## Screening of crystals of four elements for a given minimum direct gap

We looked for a minimum direct gap of 2.41 eV, within 0.10 eV, among 10 crystals of four elements. One candidate at a time was calculated with r2SCAN+rVV10 in VASP. Previous calculations give the mean nearest-neighbour distance of all candidates. They are summarised in the table that follows.

| candidate | structure | mean nearest-neighbour distance (Å) |
|---|---|---|
| LaLuAl2O6 | P-3m1 | 1.9358 |
| ScGa2BN4 | P3m1 | 1.8022 |
| Al3SbAsP | P3m1 | 2.4451 |
| HfSiGeO6 | P2 | 1.6926 |
| SnPbSeS | P-6m2 | 2.6907 |
| YAl4GaN6 | P3m1 | 1.9196 |
| SbAsTe2Se | R3m | 2.8904 |
| SrTi2PbO6 | P4/mmm | 2.1152 |
| NbTl3P2Cl2 | Fmm2 | 2.5924 |
| ZnCdPb2O4 | P4mm | 2.1791 |

Among crystals of four elements, a larger mean nearest-neighbour distance mostly goes with a smaller minimum direct gap, according to earlier results. We use this to guide the search.

1. We started with Al3SbAsP, which gave 1.08 eV.
2. The last result fell short of the target. We therefore moved to a smaller mean nearest-neighbour distance and calculated ZnCdPb2O4 (2.1791 Å), obtaining 1.85 eV.
3. A linear estimate based on the last two results points to a mean nearest-neighbour distance of about 1.9856 Å. The next candidate was therefore LaLuAl2O6, at 1.9358 Å, which gave 4.33 eV.
4. Drawing a straight line through the last two results gives a mean nearest-neighbour distance of about 2.1242 Å for the target. We chose SrTi2PbO6, at 2.1152 Å, and obtained 2.43 eV.

It is therefore the crystal that was looked for. The search required four runs.